Using PBE in GPAW 26.7.0, we calculate the band gap of 9 crystals of space group I-4 one at a time until one comes to 1.65 eV, within 0.10 eV. The crystal structures had been relaxed beforehand with a different method, LDA.

The table below gives the known mean atomic mass of each candidate.

```
candidate    mean atomic mass (u)
AgAuHgSiS4                     83
VGaAg2Te4                     106
YInAg2Te4                     116
AgAuHgSiSe4                   106
SiGe5N8                        36
AgAuHgSiTe4                   130
Al2CdS4                        42
NaAg2PS4                       50
HfGe5N8                        47
```

We choose with a rule drawn from earlier results for crystals of space group I-4: a higher mean atomic mass mostly means a smaller band gap.

1. We calculate AgAuHgSiS4 first and obtain 0.31 eV.
2. Since this falls short, we choose a candidate with a lower mean atomic mass, namely SiGe5N8 (36 u). Its result is 2.53 eV.
3. A straight line through the last two results puts the target at a mean atomic mass of about 55 u. Of the candidates left, NaAg2PS4 comes nearest (50 u), and it gives 1.53 eV.
4. A linear estimate based on the last two results suggests a mean atomic mass of about 48 u. We therefore calculate HfGe5N8, whose mean atomic mass of 47 u is the nearest remaining, and find 1.70 eV.

This is the crystal we were looking for, and the search ends here.